**Screening crystals of three elements for a given shear modulus**

Using VASP 6.6.1 with PBEsol, we calculate the shear modulus of 11 crystals of three elements one at a time, until one reaches 22 GPa within 3 GPa.

The table below summarizes the mean nearest-neighbour distance of each candidate, taken from earlier calculations.

```
candidate,mean nearest-neighbour distance (Å)
TaNbAl6 (Cmmm),2.7047
CsInSe2 (I4/mcm),2.8572
Nb6AlIr (Pm-3),2.6067
NbMoN2 (P4/mmm),2.1615
TiInAg2 (Heusler),2.8331
VAlO4 (Cmcm),1.7392
Mg3TeSe2 (P-3m1),2.7815
ZrSiO4 (I4_1/a),1.7403
Cr3GaP (Pm-3m),2.2877
In2TeSe (P4/mmm),2.9983
Sc3AlPb (Pm-3m),2.7379
```

Among crystals of three elements, a larger mean nearest-neighbour distance has mostly gone together with a lower shear modulus in earlier results. This helps us decide which candidate to try next. The first candidate is Cr3GaP, and its shear modulus comes out as 44 GPa. The result is above the target. We therefore choose a candidate with a larger mean nearest-neighbour distance, namely Nb6AlIr at 2.6067 Å, and obtain 96 GPa. For Nb6AlIr, the value went the wrong way, contrary to the rule of thumb. The mean nearest-neighbour distance evidently does not decide everything, and the search goes on. Since the value is too high, the next candidate should have a larger mean nearest-neighbour distance. We take In2TeSe, with 2.9983 Å, which gives 24 GPa. This is close enough to the target, so we have found the crystal in question.